Among 9 films that contain oxygen, we look for an electron affinity of 4.775 eV. Anything within 0.100 eV will do. The electron affinity comes from HSE03 calculations in VASP, done for one candidate after another. The structures used here were not relaxed with the same method. They had been relaxed with r2SCAN first. Each candidate's band gap is known from earlier calculations. The table lists them.

```
candidate       crystal structure    film  band gap (eV)
NbInO4(001)                  P2/c   5.1 Å            3.8
MgZnO2(11-20)                 R3m   4.8 Å            3.3
ZrHfTi2O8(100)               Imm2  10.1 Å            3.0
BiVO4(001)                 I4_1/a  11.6 Å            3.1
HfGeN2O(010)                   Cc  12.3 Å            2.7
ScOF(010)                  P2_1/c   7.7 Å            3.3
Zn2AgBO4(100)               I-42m   4.7 Å            2.3
TiSiO4(010)                  Cmmm   9.4 Å            1.8
ZnO(110)                rock salt   4.5 Å            0.2
```

For films that contain oxygen, past results show a trend. When the band gap is larger, the electron affinity is mostly smaller. We let this guide the search.

We begin with TiSiO4(010). Its calculated electron affinity is 6.412 eV. Too high, so the next pick has a larger band gap. That is ZrHfTi2O8(100), at 3.0 eV, and it comes out at 4.937 eV. Fit a straight line to the last two points. The target falls at a band gap of roughly 3.1 eV. We pick BiVO4(001) (3.1 eV), the nearest one left. We get 4.783 eV. So this is the crystal that matches the target of 4.775 eV. The search ends.